# Screening sheets that contain titanium for a target work function

In this section, 11 sheets that contain titanium were searched for one with a work function of 5.22 eV to within 0.03 eV. The runs were made one after another with LDA in CP2K 2026.2.

Values of the mean nearest-neighbour distance, known for each candidate from earlier work, are given in the table below.

```
candidate           form  mean nearest-neighbour distance (Å)
ZrTiPTe2    single layer                                2.622
ZrTiSe4         2 layers                                2.554
ZrTiAs2Br2  single layer                                2.543
ZrTiSn2S8   single layer                                2.442
ZrTiSb2Br2  single layer                                2.668
ZrTiSnTe6   single layer                                2.801
TiSe2           2 layers                                2.514
ZrTiTe2Se2  single layer                                2.632
ZrTiBi2Br2  single layer                                2.698
ZrTiP2Br2   single layer                                2.474
Ti4SeS7     single layer                                2.385
```

Among sheets that contain titanium, a larger mean nearest-neighbour distance had mostly gone with a smaller work function in earlier results. The choice of candidates followed this trend.

1. The first candidate was ZrTiP2Br2, whose work function came out at 5.35 eV.
2. Since the result was too high, the search moved to TiSe2, a crystal with a larger mean nearest-neighbour distance of 2.514 Å. Its value was 5.47 eV.
3. The calculation for TiSe2 went against the rule of thumb and led away from the target. Evidently more than the mean nearest-neighbour distance mattered. The search went on. As the value was above the target, ZrTiSe4 was calculated next, having a larger mean nearest-neighbour distance, 2.554 Å. It gave 5.52 eV.
4. The result for ZrTiSe4 moved away from the target, against the rule of thumb, so the mean nearest-neighbour distance was not all that counted. The search went on. As the value was above the target, ZrTiPTe2 was calculated next, having a larger mean nearest-neighbour distance, 2.622 Å. It gave 5.24 eV.

With this, the crystal in question had been found, and the search concluded.